At what biaxial strain in the (010) plane does the density of states near the Fermi level of TiAlCoIr (Pmmm) reach 0.52 states/eV per atom, within 0.01 states/eV per atom? Calculations with PBE in SIESTA 5.4.2 answer this. The choice of setting is limited to -2, -1, 0 and +1 %.

The first calculation is done at 0 %. It gives 0.55 states/eV per atom. The value lies above the target. A second point is needed. At −1 %, the result is 0.60 states/eV per atom.

The next setting comes from a straight line through the last two runs, which gives about +0.6 %. The nearest available choice is +1 %. The run there gives 0.52 states/eV per atom. The search ends here, after three runs. The result is within the tolerance.